### Searching crystals that contain palladium for a given maximum atomic spin moment

The task is to find, among 11 crystals that contain palladium, a crystal whose maximum atomic spin moment is 2.91 μB within 0.07 μB. I run PBEsol+SOC in VASP 6.6.1 for one candidate after another. All calculations start from structures relaxed with another method, PBEsol.

Earlier calculations give the density of states near the Fermi level for each candidate, as listed here.

```
candidate    structure  DOS within 0.2 eV of the Fermi level (states/eV per atom)
Fe2Ni2Pd5Si     P4/mmm                                                       1.07
Co6NiPd           Pmm2                                                       0.97
Co6PdRu           Pmm2                                                       1.13
Mn4Co3Pd        P4/mmm                                                       0.78
VPd3            I4/mmm                                                       0.84
Fe2Ni3Pd3           Pm                                                       1.05
CoPd              Pmma                                                       1.10
FeCoPdPt          Pmmm                                                       0.75
Mn2PdPt           Pmmm                                                       0.49
CoPd              R-3m                                                       1.09
CoCuPdPt          Pmmm                                                       1.34
```

For crystals that contain palladium, a higher density of states near the Fermi level has mostly gone with a smaller maximum atomic spin moment in earlier results, and this guides my choice. I begin the search with CoCuPdPt and obtain 1.93 μB. I need a higher value, so I go to a crystal with a lower density of states near the Fermi level. For CoPd (Pmma), with 1.10 states/eV per atom, I get 1.89 μB. The rule of thumb fails for CoPd (Pmma), whose result moved away from the target. Clearly density of states near the Fermi level does not decide everything. I continue. Since the value is too low, I move to VPd3, whose density of states near the Fermi level is lower at 0.84 states/eV per atom. The result is 0.36 μB. Against the rule of thumb, VPd3 takes me further from the target. The density of states near the Fermi level alone does not decide the result, and I go on. Since the value is too low, I move to Mn2PdPt, whose density of states near the Fermi level is lower at 0.49 states/eV per atom. The result is 3.81 μB. Since the value is too high, I move to FeCoPdPt, whose density of states near the Fermi level is higher at 0.75 states/eV per atom. The result is 2.97 μB. This is the crystal I was looking for, so the search ends after five runs.